## Picking a candidate from crystals that contain germanium by effective hole mass

Among 10 crystals that contain germanium, we want one whose effective hole mass is 0.60 mₑ, within 0.04 mₑ. The effective hole mass is calculated for each candidate in turn, with r2SCAN+D3(BJ) in the unnamed plane-wave code.

We already have the minimum direct gap of every candidate from earlier calculations. The table sums it up.

| candidate | minimum direct gap (eV) |
|---|---|
| GeSn2Se5S (Cm) | 0.79 |
| Sc2GeTe (I-42d) | 0.70 |
| SiGeS4 (I4_1/a) | 1.75 |
| ZnGeP2 (I-42d) | 1.59 |
| Lu2GeTe (I-42d) | 0.65 |
| Sr2SiGeN4 (I-4) | 4.19 |
| GeSnSe2S2 (P3m1) | 0.95 |
| HfGeO4 (Cmmm) | 2.29 |
| Ge2As2O (Cmc2_1) | 1.18 |
| SiGeSn2O8 (P2/m) | 2.43 |

Earlier results for crystals that contain germanium show that a larger minimum direct gap mostly goes with a larger effective hole mass. We use that to guide the choice. The first candidate is Sc2GeTe, and its effective hole mass comes out at 0.91 mₑ. Too high. Next is Lu2GeTe, whose minimum direct gap is smaller at 0.65 eV, and it gives 0.61 mₑ. This crystal fits the requirement, which wraps up the search after two runs.